### Biaxial strain in the (001) plane and the electronic permittivity of LaCuSeO (P4/nmm)

We seek the biaxial strain in the (001) plane at which LaCuSeO (P4/nmm) has an electronic permittivity of 8.401, within 0.007. The answer comes from PBEsol calculations in VASP 6.6.1. The available settings are 0, +1, +2 and +3 %. No others can be used.

A first run at 0 % gives 8.362. The search started from an extreme setting. That run gave a value that was too low. All remaining settings therefore lie on one side. The next choice was +2 %, which gave 8.421. The last two runs define a straight line. It meets the target near +1.3 %. The nearest setting we can use is +1 %, which gives 8.385. No setting meets the target of 8.401. It falls between the results for +1 % and +2 %, which are neighbours. Both miss the tolerance. +1 % comes closest, at 8.385. Linear interpolation places the target near +1.4 %.

The table shows the full set of runs in their original order.

```json
[
  {"strain (%)": 0, "electronic relative permittivity": 8.362},
  {"strain (%)": 2, "electronic relative permittivity": 8.421},
  {"strain (%)": 1, "electronic relative permittivity": 8.385}
]
```